The aim is to identify, among 12 crystals that contain lithium, a crystal with a Fermi velocity within 0.300 ×10⁵ m/s of 6.935 ×10⁵ m/s. The Fermi velocity is obtained with LDA in SIESTA 5.4.2 for a single candidate at a time. Structural relaxation preceded these calculations and was carried out with PBEsol. The mean atomic mass is already known for each candidate and is listed below:

```
candidate     structure  mean atomic mass (u)
Li2GaRh           F-43m                  46.6
LiMgSn     half-Heusler                  50.0
LiGa2Ir         Heusler                  84.7
LiMoO2             R-3m                  33.7
LiAg2Bi         Heusler                 107.9
Li2AgGe         Heusler                  48.6
LiGaPd2         Heusler                  72.4
LiNiO2             C2/m                  24.4
LiTiO2             R-3m                  21.7
Li2MgTl         Heusler                  60.6
LiAl              Fd-3m                  17.0
Li2MgPb         Heusler                  61.3
```

The selection is guided by a trend found earlier for crystals that contain lithium: those with a higher mean atomic mass tend to have a higher Fermi velocity.

The first calculation concerns Li2MgTl, and the result is 10.225 ×10⁵ m/s. A lower mean atomic mass is called for, as the last value was too high. For LiNiO2, with a mean atomic mass of 24.4 u, the calculation gives 1.547 ×10⁵ m/s. According to a linear estimate, a mean atomic mass of approximately 46.9 u should meet the target. The nearest of the remaining crystals is Li2GaRh, whose mean atomic mass is 46.6 u, and the calculation gives 7.857 ×10⁵ m/s. Since the value is too high, LiMoO2 is calculated next, its mean atomic mass (33.7 u) being lower. The result is 6.765 ×10⁵ m/s. The target is reached by LiMoO2, with 6.765 ×10⁵ m/s. A total of four runs was needed.